**Searching crystals of space group P-3m1 that contain fluorine for a target volume per atom**

We search 9 crystals of space group P-3m1 that contain fluorine for a volume per atom of 16.16 Å³, with a tolerance of 0.20 Å³. Candidates are calculated one by one using PBE in Quantum ESPRESSO 7.5. For guidance we use the mean atomic mass, which is known for all candidates:

| candidate | mean atomic mass (u) |
|---|---|
| K5LiF6 | 26 |
| K2LiFeF6 | 25 |
| LiAg5F6 | 55 |
| Na2LiFeF6 | 22 |
| Cs2TiF6 | 48 |
| Rb2HfF6 | 51 |
| Rb2TiF6 | 37 |
| Ca2NF | 28 |
| Na5LiF6 | 20 |

For crystals of space group P-3m1 that contain fluorine, earlier results link a higher mean atomic mass to a larger volume per atom in most cases. The choice of candidates follows this rule.

The search begins with K2LiFeF6, which gives 14.97 Å³. Since the value is below the target, the next choice is Ca2NF, whose mean atomic mass is higher at 28 u. The result is 16.07 Å³. With this result the target of 16.16 Å³ is met, and the search among the crystals is complete.